Sought: which of 8 films with (110) faces has a net spin moment per atom of 1.90 μB, within 0.09 μB. The net spin moment per atom is calculated with r2SCAN+rVV10 in the unnamed plane-wave code, one candidate at a time. The crystal structures had been relaxed with a different method, PBE, before these calculations.

Earlier calculations give the following values of density of states near the Fermi level for the candidates.

\begin{tabular}{lrrr}
\hline
candidate & crystal structure & film & DOS within 0.2 eV of the Fermi level (states/eV per atom) \\
\hline
MnCo2Ni(110) & Pmm2 & 8.2 Å & 0.79 \\
TiZn2Ni2Au(110) & P4mm & 8.4 Å & 0.58 \\
Co2PdPt(110) & Pmmm & 6.5 Å & 0.90 \\
MnFeNi(110) & I4mm & 6.9 Å & 0.67 \\
Fe4Ni(110) & I4/m & 13.5 Å & 0.76 \\
Al2CoRh(110) & P4/mmm & 10.4 Å & 0.30 \\
Co(110) & fcc & 3.7 Å & 1.10 \\
ScTaCo2(110) & P4/mmm & 10.9 Å & 0.59 \\
\hline
\end{tabular}

Previous results for films with (110) faces indicate that a higher density of states near the Fermi level mostly comes with a larger net spin moment per atom. Candidates were chosen with this in mind.

1. Co2PdPt(110) is calculated first. Its net spin moment per atom comes out as 1.25 μB.
2. The result is too low, so a crystal with a higher density of states near the Fermi level is taken next: Co(110), with 1.10 states/eV per atom. It gives 1.94 μB.

This crystal meets the target. The search was completed in two runs.